Target: a mean nearest-neighbour distance of 2.425 Å for NiCl2 (single layer), within 0.002 Å. Setting varied: biaxial strain in its plane. Method: PET-OMat-S in UPET 0.3.1. Values are available at -1.2, 0, +1.2 and +2.4 %. Other settings have no entries.

At 0 %, the first run gives 2.400 Å. The current value is too low. The next setting is +1.2 %, because stretching a crystal usually moves its atoms apart. The result is 2.412 Å. A linear estimate places the target at about +2.5 %. So the next run is at +2.4 %, which gives 2.425 Å. The result is within the tolerance, so no further run is needed.

Below is the full list of runs, in the order they were made.

| strain (%) | mean nearest-neighbour distance (Å) |
|---|---|
| 0 | 2.400 |
| 1.2 | 2.412 |
| 2.4 | 2.425 |